**The density of MgGeN2 (P3m1) as a function of the biaxial strain in the (0001) plane**

We look for the biaxial strain in the (0001) plane that brings the density of MgGeN2 (P3m1) to 4.48 g/cm³, with a tolerance of 0.01 g/cm³. The calculations use PBE+D3(BJ) as implemented in VASP. The choice is restricted to the settings -2.25, -1.5, -0.75 and 0 %, since runs are possible at these values only.

The search begins at 0 %, with a result of 4.33 g/cm³. It is well established that stretching a crystal usually lowers its density. With the current value too low, the sensible next choice is -0.75 %, and it yields 4.38 g/cm³. From a linear estimate based on the last two runs, the target lies at about -2.25 %. Running at -2.25 %, the nearest available setting, yields 4.48 g/cm³. Since this lies within the tolerance, no further runs are needed.